# Matching a required elastic constant C44 within crystals that contain cadmium

This entry records a search among 10 crystals that contain cadmium for one with an elastic constant C44 of 23 GPa, within 2 GPa. Candidates are calculated one after another with MACE-MPA-0, using MACE. For reference, the table below lists the formation energy of every candidate from previous calculations.

\begin{tabular}{lrr}
\hline
candidate & structure & formation energy (eV/atom) \\
\hline
In4CdAs4Se & R3m & -0.318 \\
MgCd2N2 & I4/mmm & 0.342 \\
Cd6TeSe2S3 & P3m1 & -0.594 \\
Mg2Zn3CdTe6 & P3m1 & -0.618 \\
ZrCdO3 & R3c & -2.551 \\
ZnCd2N2 & I4/mmm & 0.422 \\
In2CdO4 & spinel & -1.610 \\
Cd7Se2S5 & R3m & -0.636 \\
Zn2CdO3 & P3m1 & -1.388 \\
YCd4SbS4 & P4/mmm & -0.629 \\
\hline
\end{tabular}

For crystals that contain cadmium, previous results suggest that the elastic constant C44 is mostly lower when the formation energy is higher, and the candidates are chosen with this in mind.

The first calculation, for Cd6TeSe2S3, gives an elastic constant C44 of 12 GPa. This is too low, so a crystal with a lower formation energy is tried next: Zn2CdO3, whose formation energy is -1.388 eV/atom. It gives 23 GPa. With this result the crystal sought has been found, and the search ends.